Finding the strain along [11-20] under uniaxial stress that gives Sb2TeSe2 (R-3m) a target uniaxial stress

Using rVV10 in VASP, the strain along [11-20] under uniaxial stress was adjusted from run to run to bring the uniaxial stress of Sb2TeSe2 (R-3m) to -0.59 GPa, within 0.10 GPa. The available settings are limited to -2, -1, +1 and +2 %.

The first run, at +2 %, gives 1.02 GPa.

The value so far is too high. Since more stretching needs more tensile stress, the next run used -1 %, which gave -0.54 GPa. That lies close enough to -0.59 GPa, and the search stops after two runs.